Searching crystals that contain nitrogen for a target band gap

Which of 12 crystals that contain nitrogen has a band gap of 0.663 eV, to within 0.100 eV? Calculations with LDA in CP2K, one candidate at a time, answer this.

We already have the volumes per atom of all the candidates from earlier work:

| candidate | volume per atom (Å³) |
|---|---|
| B4PN3 (R-3m) | 10.83 |
| Al6As3P2N (P3m1) | 19.34 |
| Al2GaInN4 (P-42m) | 11.59 |
| ZrTiN2 (R-3m) | 10.32 |
| ScAl2InN4 (P2/m) | 9.85 |
| AlGa3In4N8 (Pm) | 13.04 |
| AlGaBN3 (P3m1) | 9.06 |
| ZnSnN2 (R-3m) | 10.89 |
| Si2Ge3SnN8 (Pm) | 11.94 |
| Al3BP2N2 (P-4m2) | 12.52 |
| Y2AlBN4 (Pmm2) | 11.93 |
| AlB2N3 (I-4m2) | 7.09 |

Previous results for crystals that contain nitrogen point to a trend: a larger volume per atom mostly comes with a smaller band gap. The search follows this trend.

The search begins with Al2GaInN4, giving 2.092 eV. Too high, then, so we look for a larger volume per atom and pick AlGa3In4N8 (13.04 Å³). The result is 0.570 eV. This is the crystal in question, found after two runs.